Question: for which pressure is the lattice parameter a of Pd (fcc) equal to 3.820 Å, within 0.005 Å? I settle it with calculations at the PBEsol level in the unnamed code. Only the following settings can be computed: 0, 5, 10, 15 and 20 GPa.

A first run at 0 GPa yields 3.875 Å. The result is too high. I know that pressure usually shortens the lattice parameters, so the next setting is 10 GPa. It gives 3.819 Å. The result lies within the tolerance, and I end the search. I estimate by interpolation between the runs that exactly 3.820 Å corresponds to about 9.82 GPa.